**Adjusting the strain along [11-20] under uniaxial stress to set the uniaxial stress of TiNb2CN2 (P3m1)**

Using VASP 6.6.1 with r2SCAN, we search for the strain along [11-20] under uniaxial stress at which the uniaxial stress of TiNb2CN2 (P3m1) comes to -9.18 GPa within 0.80 GPa. The calculations are limited to a fixed set of settings, namely -2.4, -1.2, +1.2 and +2.4 %.

We start at +1.2 %, which gives 3.77 GPa. It is well established that more stretching needs more tensile stress. With the current value too high, the sensible next choice is -1.2 %, and it yields -4.05 GPa.

From a linear estimate based on the last two runs, the target lies at about -2.8 %. Running at -2.4 %, the nearest available setting, yields -8.90 GPa. Since this lies within the tolerance, no further runs are needed.